For Sr6ZnRu2O12 (C2/m) I looked for the pressure that gives a density of 5.760 g/cm³, accepting a deviation of up to 0.020 g/cm³. The calculations were done with PBE in CP2K. My runs are limited to 0, 3, 6 and 9 GPa.

The first run, at 0 GPa, gives 5.492 g/cm³. Status: the value is too low. From physics, pressure raises the density. I therefore ran 6 GPa next, which returned 5.755 g/cm³. This is close enough to the target of 5.760 g/cm³, and the search ends after two runs.